### Dependence of the mean nearest-neighbour distance of Si7Ge3 (Cm) on strain along [010] under uniaxial stress

Target: a mean nearest-neighbour distance of 2.3758 Å ± 0.0004 Å for Si7Ge3 (Cm). Parameter varied: strain along [010] under uniaxial stress. Method: SevenNet-l3i5, SevenNet. The available settings are limited to -2.4, -1.6, -0.8 and 0 %, and each run uses one of these.

At −1.6 % the first result is 2.3799 Å. The current result is too high. It is known that stretching a crystal usually moves its atoms apart, so the search moves to −2.4 %, where the value is 2.3759 Å. The value is within the tolerance, which ends the search after two runs.